**Target transverse strain of Si2GeSn (P-4m2): search over strain along [110] under uniaxial stress**

Calculations with PBE in CP2K 2026.2 were used to determine the strain along [110] under uniaxial stress at which the transverse strain of Si2GeSn (P-4m2) reaches 0.222 %, within 0.040 %. No settings other than -1.6, -0.8, +0.8 and +1.6 % were considered in the calculations.

The value obtained in the first run, at +1.6 %, is -0.412 %. The next run used +0.8 %, which gave -0.210 %. This setting was chosen on the side indicated by physics, since a crystal that is stretched in one direction usually shrinks across it and the preceding value was too low. By a linear estimate from the last two runs, the target lies at about -0.91 %. The run is made at the nearest available setting, -0.8 %, and gives 0.218 %. The target 0.222 % is thereby reached within the tolerance, and no further runs were made.